This section determines the biaxial strain in the (001) plane at which the minimum direct gap of SiGeO4 (Cmmm) reaches 3.20 eV, within 0.03 eV. The question is answered by calculations with LDA in the unnamed plane-wave code. Only the settings -1.5, 0, +1.5 and +3 % are accessible to calculation.

The starting point is +3 %, which gives 3.05 eV. Because the initial run employed an extreme setting and its result fell short of the target, the search can continue in one direction only. The setting 0 % is taken next and yields 3.41 eV.

Drawing a straight line through the two most recent runs gives an estimate of about +1.7 %. Of the available settings, +1.5 % lies nearest, and the run there gives 3.21 eV. This value lies within the tolerance, and the search concludes.

The following table summarizes all runs in the order in which they were performed.

```
strain (%)  minimum direct gap (eV)
3                              3.05
0                              3.41
1.5                            3.21
```